**Selecting a crystal from crystals that contain potassium by its minimum direct gap**

This part of the report searches 13 crystals that contain potassium for one with a minimum direct gap of 0.63 eV, within 0.10 eV, and the minimum direct gap of each candidate is calculated in turn with r2SCAN+rVV10 in VASP. Before these calculations, the structures of the crystals had been relaxed with a different method, r2SCAN. The mean atomic mass of every candidate is already known and is listed in the table below.

```
candidate	structure	mean atomic mass (u)
KInS2	R-3m	55
K2CO3	C2/c	23
KLaHf2O6	Amm2	63
KAu3S2	C2/m	116
K2CaSiO4	I-42m	26
K2TaNbO6	C2	45
K2NbAgS4	Fddd	51
KLaZrSnO6	I-4	48
KHgCO3F	P-6m2	46
KLaTi2O6	P4/mmm	37
KCdI3	cubic perovskite	106
KLaSn2O6	I-42m	51
KScSn2O6	Amm2	42
```

Among crystals that contain potassium, previous results suggest that when the mean atomic mass is higher, the minimum direct gap is mostly smaller, so this relation was used to select candidates.

The first calculation was done for K2NbAgS4, and the result is 2.42 eV. Since the result is too high, I chose a crystal with a higher mean atomic mass next, namely KCdI3 (106 u), and it gives 0.66 eV. KCdI3 meets the target with 0.66 eV, so the search ends after two runs.